### Finding the pressure that gives MgHgS2 (P-4m2) a chosen lattice parameter c

At which pressure does the lattice parameter c of MgHgS2 (P-4m2) reach 5.593 Å, within 0.009 Å? This section answers the question with PET-OMat-S calculations in UPET 0.3.1. Keep in mind that the settings are fixed in advance. Only 0, 1, 2 and 4 GPa can be used.

As a starting point, we take 0 GPa. The result is 5.773 Å. To correct a value that is too high, we use the fact that pressure usually shortens the lattice parameters. This leads to 2 GPa, and the run gives 5.687 Å. If we draw a straight line through the last two results, it meets the target at roughly 4.2 GPa. We use the closest setting, 4 GPa, and obtain 5.598 Å. Since this is close enough to 5.593 Å, the search is complete.

Here is an overview of all the runs, given in the same order as they were made.

| pressure (GPa) | c (Å) |
|---|---|
| 0 | 5.773 |
| 2 | 5.687 |
| 4 | 5.598 |